Candidates for a target density of states near the Fermi level among crystals that contain tungsten

The search covers 9 crystals that contain tungsten. Target: a density of states near the Fermi level of 0.65 states/eV per atom, tolerance 0.01 states/eV per atom. Each candidate is calculated separately with PBEsol in FLEUR. The geometries used here come from an earlier relaxation with r2SCAN.

The table below gives the mean atomic mass of every candidate, which is known beforehand.

```
candidate         structure  mean atomic mass (u)
NbW                    Cmme                138.37
IrWO4                  Cmmm                 73.34
V3W5                  Im-3m                134.00
TiWSi4                 F222                 57.34
Ta3AgPtW3              Pmmm                174.66
BaWO3      cubic perovskite                 73.83
TaWMo2P4               Pmm2                 85.07
Ir3W               P6_3/mmc                190.12
TaWMo2C4               P3m1                 75.59
```

The choice of candidate follows a trend seen in earlier results for crystals that contain tungsten. There, a higher mean atomic mass mostly comes with a higher density of states near the Fermi level.

1. Starting with Ta3AgPtW3, the calculated density of states near the Fermi level is 0.80 states/eV per atom.
2. To bring the value down, a crystal with a lower mean atomic mass is taken: V3W5, at 134.00 u. Its result is 0.55 states/eV per atom.
3. Joining the last two results by a straight line gives a mean atomic mass of roughly 150.26 u for the target. The closest candidate left is NbW, with 138.37 u. It gives 0.65 states/eV per atom.

This crystal satisfies the requirement, so no further candidates are checked. Total: three runs.